**Search over share of As replaced by P for a target bulk modulus in Al3Ga2InAs6 (Cm)**

The aim here is to find the share of As replaced by P at which the bulk modulus of Al3Ga2InAs6 (Cm) reaches 71.79 GPa within 0.60 GPa, using PET-OMat-S calculations in UPET. Runs are available at 16.7, 66.7, 83.3 and 100 % and at no other settings, which means the setting in question can only be one of these.

At 66.7 %, the first value obtained is 69.87 GPa. Being too low, this value calls for a second run to settle the direction, made at 83.3 % and giving 72.10 GPa. Since the value is within the tolerance, the search ends at this run, having used two runs in total.